The aim is to find the biaxial strain in the (0001) plane at which SiSn (wurtzite) has a maximum zone-centre phonon frequency without LO shift of 338 cm⁻¹, to within 1 cm⁻¹. Calculations were performed with PBEsol using GPAW. The search is restricted to the computed settings, namely 0, +1, +2 and +3 %.

A first calculation at 0 % gives 345 cm⁻¹. A value that is too high at the outermost setting leaves only one direction open. This was the outcome of the first run, and the search continued with +1 %, which gave 338 cm⁻¹. With this result the target of 338 cm⁻¹ is met within the tolerance, and the search ends.